**The pressure that gives WSiGe (I4mm) a chosen lattice parameter a**

The question here is at which pressure the lattice parameter a of WSiGe (I4mm) reaches 3.225 Å, within 0.003 Å. It is answered with PBEsol calculations in the unnamed code. Calculations for this entry are available only at 0, 3, 6 and 12 GPa.

At 3 GPa, the starting point, the calculation yields 3.238 Å. Given that pressure usually shortens the lattice parameters, a result that is too high calls for a move toward 6 GPa. The run there gives 3.223 Å.

The result lies within the allowed deviation from the target, so the search ends after two runs. If one interpolates between the runs, the point where the value is exactly 3.225 Å lies near 5.60 GPa.